A crystal with a Young's modulus of 62.7 GPa, to within 8.0 GPa, is to be found among 12 crystals of four elements. Each candidate is calculated in turn with PET-OMat-S in UPET 0.3.1. The mean nearest-neighbour distance of each candidate, known from earlier calculations, is listed in the following table.

| candidate | mean nearest-neighbour distance (Å) |
|---|---|
| Y2MgNiAu (Cmmm) | 2.825 |
| Al9CdFeMo (P-6m2) | 2.609 |
| LaNdCrGa6 (F-43m) | 2.668 |
| FeCo3Ni3Pd2 (P31m) | 2.483 |
| Zr2NbWC4 (C2/m) | 2.248 |
| Mg4ZnHgAs4 (P3m1) | 2.699 |
| MnFeNi5Ru (Pmm2) | 2.500 |
| MnFe2Co5Pt2 (P4mm) | 2.471 |
| BeGeAsP (R3m) | 2.257 |
| Al2GaIn2N5 (R3m) | 1.966 |
| TaSi5SnC5 (P3) | 1.994 |
| Fe3CoSe2S2 (Pm) | 2.217 |

Earlier results for crystals of four elements show that those with a larger mean nearest-neighbour distance mostly have a lower Young's modulus. This was used to guide the choice of candidates.

1. The first candidate is TaSi5SnC5, and its Young's modulus comes out as 243.9 GPa.
2. The last value lies above the target. Moving to a larger mean nearest-neighbour distance, FeCo3Ni3Pd2 (2.483 Å) is calculated, and 235.3 GPa is obtained.
3. With the result too high, Y2MgNiAu is taken next, as its mean nearest-neighbour distance of 2.825 Å is larger. It gives 65.8 GPa.

The search ends with Y2MgNiAu, which gives 65.8 GPa. Three runs were needed.